The aim was a volume per atom of 7.296 Å³ for SiGeC14 (Imm2), with a tolerance of 0.030 Å³, reached by varying the biaxial strain in the (001) plane. All runs were done in tblite at the GFN1-xTB level. Runs were available for -1.5, 0, +1.5 and +3 %, and only for these.

The first run, at -1.5 %, gave 6.950 Å³. The value so far was too low. Because stretching a crystal usually gives it more volume, the next run used +1.5 %, which gave 7.239 Å³. The step had been in the right direction but too short. The next run, at +3 %, went further and gave 7.383 Å³. For the target of 7.296 Å³, the search stopped at the neighbouring settings +1.5 % and +3 %, whose results lay on opposite sides of it and outside the tolerance. Of these, +1.5 % came closer, with 7.239 Å³. A straight-line estimate between the two gave about +2.1 %.

The following table records every run in the order it was made.

```
strain (%)  volume per atom (Å³)
-1.5                       6.950
1.5                        7.239
3                          7.383
```